The strain along [010] under uniaxial stress at which the mean nearest-neighbour distance of Si4GeC5 (Cm) equals 1.9007 Å, to within 0.0005 Å, is found by calculations in Quantum ESPRESSO with PBE. Only the following settings are available for calculation: -1.5, 0, +1.5 and +3 %.

Starting at +1.5 % gives 1.9034 Å.

The value so far is too high. Since stretching a crystal usually moves its atoms apart, the next run uses -1.5 %. It gives 1.8950 Å.

The linear estimate from the last two runs is about +0.5 %. The next run is at the nearest setting, 0 %, and gives 1.9008 Å.

The tolerance is met, so no further run is needed.